## Adjusting pressure to reach a target lattice parameter c in Ti2MoN3 (P-3m1)

For Ti2MoN3 (P-3m1), the question is which pressure gives a lattice parameter c of 7.5186 Å, with a tolerance of 0.0010 Å. The runs use WC in SIESTA 5.4.2. Calculations are available only at 0, 1.5, 3 and 4.5 GPa.

A first run at 0 GPa yields 7.5276 Å. So far the value is too high. It is known that pressure usually shortens the lattice parameters, and this points to 1.5 GPa as the next setting. The calculation there gives 7.5179 Å. Since the value is now within the tolerance, no further runs are needed. The search took two runs in all.